# Screening of crystals of space group I4_1md for formation energy

Calculations with PBE in GPAW 26.7.0 are used to search 11 crystals of space group I4_1md for a formation energy of −1.64 eV/atom, within 0.06 eV/atom. One candidate is calculated at a time.

For each candidate, the mean nearest-neighbour distance is already known from previous calculations and is listed below.

\begin{tabular}{lr}
\hline
candidate & mean nearest-neighbour distance (Å) \\
\hline
GeSnO4 & 1.93 \\
NaBiSeS & 2.86 \\
LaAlGe & 2.76 \\
NbP & 2.54 \\
GePbO4 & 1.95 \\
Ba2S3 & 2.73 \\
Ba2Te3 & 3.19 \\
NbAs & 2.63 \\
TiSiO4 & 1.81 \\
TiGeO4 & 1.92 \\
SiGeO4 & 1.80 \\
\hline
\end{tabular}

Earlier results for crystals of space group I4_1md show that those with a larger mean nearest-neighbour distance mostly have a higher formation energy. This guides the choice of the next candidate. The search begins with NaBiSeS. Its formation energy is calculated as −0.71 eV/atom. To lower the result, the next crystal has a smaller mean nearest-neighbour distance: GePbO4, at 1.95 Å. Its calculation gives −1.13 eV/atom. Since the result exceeds the target, the next candidate should have a smaller mean nearest-neighbour distance. This is SiGeO4 (1.80 Å), which gives −2.04 eV/atom. A straight line through the last two results puts the target at a mean nearest-neighbour distance of about 1.87 Å. Of the remaining candidates, TiGeO4 comes nearest (1.92 Å), and it gives −2.26 eV/atom. The calculation for TiGeO4 runs against the rule of thumb, moving the result away from the target. Other influences besides the mean nearest-neighbour distance must be present. The search continues. With the result too low, a candidate with a larger mean nearest-neighbour distance is selected, namely GeSnO4 at 1.93 Å. It yields −1.58 eV/atom. The search is therefore complete, with this crystal as the result after five runs.